The target is a minimum direct gap of 2.50 eV, with a tolerance of 0.10 eV. There are 9 crystals that contain potassium to choose from. We calculate them one at a time, with LDA in GPAW. The crystal structures were relaxed before these calculations. This was done with another method, PBEsol. We already know the mean atomic mass of each candidate. They are shown in the table below.

\begin{tabular}{lr}
\hline
candidate & mean atomic mass (u) \\
\hline
KI (rock salt) & 83.00 \\
KLiTaNbSe6 (R3) & 79.37 \\
CsKPb2I6 (P4/mmm) & 134.78 \\
KLaTi2O6 (Amm2) & 36.97 \\
KTlO (C2/m) & 86.49 \\
K2SrCdSb2 (Pmc2\_1) & 86.96 \\
KLiTa2O6 (R32) & 50.39 \\
K3NbO8 (I-42m) & 28.18 \\
K2BaMgP2O8 (P-3m1) & 30.70 \\
\hline
\end{tabular}

Earlier work on crystals that contain potassium gives us a hint. If the mean atomic mass is higher, the minimum direct gap is mostly smaller. We follow this hint when choosing.

The search starts at K2BaMgP2O8. There the minimum direct gap is 5.49 eV.

The target is lower than this. We move to a crystal with a higher mean atomic mass. That is K2SrCdSb2, at 86.96 u. The result is 0.18 eV.

A straight line through the last two results puts the target at a mean atomic mass of about 62.38 u. Of the remaining candidates, KLiTa2O6 comes nearest (50.39 u), and it gives 2.49 eV.

That is a match. The crystal meets the target of 2.50 eV, and the search ends after three runs.